**Tuning the lattice parameter c of Ge2N2O (Cmc2_1) by share of N replaced by P**

The aim here is to find the share of N replaced by P at which Ge2N2O (Cmc2_1) has a lattice parameter c of 5.2055 Å, to within 0.0100 Å. The runs were done with HSE06 in the unnamed plane-wave code. Bear in mind that we can only look at 0, 4.17, 6.25 and 12.5 %, since those are the settings for which runs can be done here.

The search begins at 4.17 %, which gives 5.1637 Å. The value is below the target. With only one point the direction is not yet known, so we tried 6.25 % next and got 5.1821 Å. The last step went the right way but not far enough, so the next run is at 12.5 %, further on. It gives 5.2361 Å. No setting reaches the target within the tolerance. The target of 5.2055 Å lies between the results for 6.25 % and 12.5 %, which are neighbours, but neither is close enough. The nearer one is 6.25 %, with 5.1821 Å. A straight line between the two results would hit the target at about 9.0 %.